The task: find, among 14 crystals that contain silicon, a crystal whose band gap is 1.801 eV within 0.200 eV. We run revPBE in Quantum ESPRESSO 7.5, one candidate at a time. The crystal structures were relaxed beforehand with r2SCAN, a different method from the one used here. We already have the mean atomic mass of each candidate, shown below.

| candidate | structure | mean atomic mass (u) |
|---|---|---|
| HfTiTa2Si8 | Cm | 67.74 |
| TiSiO4 | F-43m | 23.32 |
| TaSiC2 | Pm | 58.26 |
| HfSi2GeO8 | P1 | 36.27 |
| Pd2Si | P6_3/mmc | 80.31 |
| HfSi2GeO8 | C222 | 36.27 |
| WSiC2 | P-4m2 | 58.99 |
| HfTaSi4 | C2/m | 78.63 |
| HfSi2GeO8 | P222_1 | 36.27 |
| HfSi2GeO8 | P2 | 36.27 |
| SnSiO4 | P2_1/c | 35.13 |
| ZrSiO4 | F-43m | 30.55 |
| SiGeSn2O8 | Immm | 38.84 |
| SnSiO4 | Cmmm | 35.13 |

For crystals that contain silicon, earlier results point to a pattern: when the mean atomic mass is higher, the band gap is mostly smaller. We choose candidates with that in mind.

The first candidate is HfSi2GeO8 (P1), and its band gap comes out as 4.133 eV. Above the target, so a higher mean atomic mass is next: WSiC2 with 58.99 u. Result: 0.000 eV. Below the target, so a lower mean atomic mass is next: SiGeSn2O8 with 38.84 u. Result: 1.685 eV. That is close enough to 1.801 eV. This crystal is the answer, and the search took three runs.